The task is to find which of 10 crystals of two elements has a minimum direct gap of 2.68 eV, within 0.05 eV. We calculate the minimum direct gap for one candidate at a time with PBEsol0 in PySCF. Structure relaxation was done beforehand, using rev-vdW-DF2.

Before starting, here is the mean atomic mass of every candidate, taken as known.

| candidate | structure | mean atomic mass (u) |
|---|---|---|
| GaN | zinc blende | 41.87 |
| SnO | Pmn2_1 | 67.35 |
| BN | R3m | 12.41 |
| WSe2 | P6_3/mmc | 113.93 |
| MoTe2 | P6_3/mmc | 117.05 |
| Si3H | P-3m1 | 21.32 |
| WTe2 | P6_3/mmc | 146.35 |
| MoS2 | P6_3/mmc | 53.36 |
| HfS2 | P6_3/mmc | 80.87 |
| MoSe2 | P6_3/mmc | 84.63 |

Earlier results for crystals of two elements show that those with a higher mean atomic mass mostly have a smaller minimum direct gap. We use this to guide the choice.

1. We start with MoS2, which gives 3.03 eV.
2. That is too high, so we move to a crystal with a higher mean atomic mass: SnO, at 67.35 u. It gives 3.33 eV.
3. The result for SnO breaks the rule of thumb, a reminder that the mean atomic mass is not the only factor. The search continues. To bring the result down, we choose MoSe2, whose mean atomic mass of 84.63 u is higher. Its result is 2.69 eV.

This is the one we were looking for, found after three runs.